## Electron affinity across films with (001) faces: locating a wanted value

The task is to find which of 10 films with (001) faces has an electron affinity of 1.220 eV, within 0.100 eV. The electron affinity is calculated for one candidate at a time with PBEsol in Quantum ESPRESSO. The table below lists the band gap of every candidate, as known from earlier calculations.

| candidate | crystal structure | film | band gap (eV) |
|---|---|---|---|
| Al2O3(001) | C2/m | 16.4 Å | 2.8 |
| Sc2SnO5(001) | – | 10 Å, O at the surface | 3.3 |
| LiCl(001) | rock salt | 7.7 Å | 5.8 |
| ZrO2(001) | I4_1/amd | 10.7 Å | 3.2 |
| GeO2(001) | rutile | 5.8 Å | 2.4 |
| LaTaO4(001) | C2/m | 14.2 Å | 3.5 |
| K4NaCl5(001) | I4/m | 12.3 Å | 5.0 |
| TiGeO4(001) | I4_1/a | 7.7 Å | 3.0 |
| NaBr(001) | rock salt | 8.9 Å | 4.2 |
| LaScO3(001) | Pnma | 5.6 Å | 3.5 |

Earlier results for films with (001) faces show that those with a larger band gap mostly have a smaller electron affinity. This guides which candidate to try next.

For the first candidate, ZrO2(001), the calculation gives 2.817 eV. That is too high, so the next candidate has a larger band gap: NaBr(001), with 4.2 eV. It gives 2.133 eV. Fitting a straight line to the last two results places the target at a band gap of about 5.5 eV. LiCl(001), at 5.8 eV, is the closest of those left, and its result is 1.184 eV. This crystal therefore meets the target of 1.220 eV, and the search is complete after three runs.